# Tuning the volume per atom of MgCdSn2O6 (R3) by biaxial strain in the (11-20) plane

Looking for the biaxial strain in the (11-20) plane that gives MgCdSn2O6 (R3) a volume per atom of 12.15 Å³ (within 0.04 Å³). Using MACE-MPA-0 in MACE. We can compute at -2.4, -1.2, 0, +1.2 and +2.4 % and at no other settings.

At +1.2 % the value is 12.70 Å³. Value too high at this point. Stretching a crystal usually gives it more volume, so we try 0 % next. The run gives 12.51 Å³. From a straight line through the last two results: about −2.3 %. Nearest setting, −2.4 %, gives 12.14 Å³. This meets the target of 12.15 Å³. Done after three runs.